### Finding the shear strain ε_xz that gives Be (hcp) a chosen energy above the undeformed crystal

Using PBEsol in the unnamed plane-wave code, we look for the shear strain ε_xz at which Be (hcp) has an energy above the undeformed crystal of 5.0 meV/atom, give or take 0.3 meV/atom. Runs are limited to +0.29, +0.57, +0.86, +1.14, +1.43, +1.71 and +2 %, and no other setting can be chosen.

Our first setting is +2 %. The result is 6.6 meV/atom. So far the result is too high, and the energy rises as the crystal is deformed further. The search therefore moves to +1.43 %, on the side that corrects this, and obtains 3.4 meV/atom. The runs at +1.43 % and +2 % fall on either side of the target. At +1.71 %, which lies between them, the result is 4.8 meV/atom. Since this is close enough to 5.0 meV/atom, within the tolerance, no further runs are needed. The search took three runs in total.